Tuning the volume per atom of Li2V3MnO8 (R3m) by strain along [0001] under uniaxial stress

To determine the strain along [0001] under uniaxial stress that gives Li2V3MnO8 (R3m) a volume per atom of 10.76 Å³ (within 0.01 Å³), I performed calculations with PET-OMat-S in UPET. The available data are limited to the settings -1.5, -1, -0.5 and 0 %.

The first run, at 0 %, gives 10.83 Å³.
It is known that stretching a crystal usually gives it more volume. With the current value too high, this points me towards -1 %, where the result is 10.76 Å³.
That is close enough to 10.76 Å³, and the search is complete.